Here the goal is a band gap of 0.427 eV, to within 0.100 eV, among 15 crystals of space group P-43m. I did the calculations one by one with PBE in PySCF 2.15.1. I took the crystal structures from an earlier relaxation with PBEsol and did not relax them again.

The mean atomic mass is already known for every candidate, as listed below.

```
candidate	mean atomic mass (u)
Zr3SiO8	35.8
InB3N4	25.4
In4As3P	89.4
AlB3P4	22.9
Al4AsP3	34.5
AlB3N4	14.4
Al4As3P	45.5
Zr3TiO8	37.5
Hg4SeS3	122.2
In4AsP3	78.4
B4Sb3P	54.9
AlB3As4	44.9
Zr3HfS8	59.1
ScB3N4	16.7
VCu3Se4	69.7
```

I chose the next candidate using a trend from earlier results: for crystals of space group P-43m, a higher mean atomic mass mostly means a smaller band gap.

The first candidate is AlB3N4, and its band gap comes out as 3.631 eV.

Since the value is too high, the next choice is In4AsP3, whose mean atomic mass is higher at 78.4 u. The result is 0.369 eV.

So this crystal is the answer, after two runs.